The question here is at which strain along [010] under uniaxial stress the uniaxial stress of TaGa (Cmmm) reaches -3.1 GPa, within 0.4 GPa. We answer it with rSCAN calculations in GPAW. Only a fixed set of settings is available for runs, namely -3, -1.5, +1.5 and +3 %.

At -1.5 %, the first calculation gives -2.2 GPa. Running -3 % next gives -3.4 GPa. The choice of side comes from the fact that more stretching needs more tensile stress, and the value before it was too high. That meets the target: at -3 % we get -3.4 GPa, close enough to -3.1 GPa. It took two runs in total. If we interpolate between the runs, the value would be exactly -3.1 GPa at about -2.62 %.